The goal is to find, among 8 films with (010) faces that contain oxygen, one with an electron affinity of 3.4 eV to within 0.1 eV. We compute the electron affinity candidate by candidate, using LDA in VASP. One thing to keep in mind is that the structures were relaxed beforehand with a different method, r2SCAN. Here is the band gap for every candidate, taken from earlier calculations:

```
candidate        crystal structure    film  band gap (eV)
Au2O3(010)                    Fdd2  12.8 Å           0.25
Y2Si2O7(010)                P2_1/c  10.8 Å           4.01
LaCO(010)                     C2/m   7.9 Å           2.71
HfSnO4(010)                   Pnc2   9.8 Å           2.34
MgV2O6(010)                   C2/m   6.9 Å           2.63
Na3In2CoO6(010)               C2/m   9.4 Å           0.47
Al2SiGeO7(010)                  Cm  11.8 Å           2.90
V2O5(010)                     Pmmn  11.7 Å           1.06
```

We can lean on earlier results here. For films with (010) faces that contain oxygen, a larger band gap mostly comes with a smaller electron affinity.

Our first calculation is for Au2O3(010), which comes to 6.6 eV.

The value is too high. A crystal with a larger band gap is taken next, Al2SiGeO7(010) (2.90 eV), and gives 4.5 eV.

That is too high, so a crystal with a larger band gap comes next: Y2Si2O7(010), with a band gap of 4.01 eV. It gives 2.7 eV.

Between 2.90 eV and 4.01 eV: that's the band gap the wanted crystal should have, judging by the results and the rule we followed. Unfortunately, none of the untried candidates has a band gap in that interval, so there's nothing left to pick. Of the three runs we made, the one that got nearest was for Y2Si2O7(010), at 2.7 eV.